The uniaxial stress of MoN (WC type) is to be brought to 10.50 GPa, within 1.00 GPa, by a suitable choice of strain along [1-100] under uniaxial stress. The calculations use r2SCAN in VASP. Runs are possible at -2, -1, +1 and +2 %, and not at any setting in between.

Starting at −2 %, the calculation gives −11.16 GPa.

Here the value is too low, and more stretching needs more tensile stress. This points to +1 % as the next setting, which yields 5.30 GPa.

A straight line through the last two runs reaches the target at about +1.9 %. The nearest available setting is +2 %, which gives 10.28 GPa.

The target, 10.50 GPa, is reached within the tolerance, so the search ends.